**Setting the formation energy of Ta2S5 (C2/m) by adjustment of the share of S replaced by Se**

We seek the share of S replaced by Se at which Ta2S5 (C2/m) attains a formation energy of −0.852 eV/atom, within 0.020 eV/atom, using PBE+D3(BJ) calculations in VASP 6.6.1. Calculations are, however, available only at 0, 20, 60, 80 and 100 %, so the answer must be drawn from these settings alone.

The first run, at 100 %, gives −0.588 eV/atom.

At the extreme setting tried first, the value came out too high. This leaves only the settings on one side of it, and of these 60 % is the next to be tried, yielding −0.708 eV/atom.

On a linear estimate, the target should be met at approximately 12 %. The closest setting on offer is 20 %, and there the result is −0.849 eV/atom.

With the target met to within the tolerance, nothing further is required.